Target: a density of 8.707 g/cm³ for SnPbO3 (Amm2), within 0.010 g/cm³. The biaxial strain in the (010) plane is varied, and each run is calculated with PET-MAD-S 1.6 in UPET. Only the settings 0, +0.75, +1.5 and +2.25 % are accessible to the calculations.

The run at +1.5 % comes first and gives 8.795 g/cm³. Because stretching a crystal usually lowers its density, a value that is too high points to the next setting, +2.25 %. It gives 8.709 g/cm³. This lies within the tolerance, and the search is complete.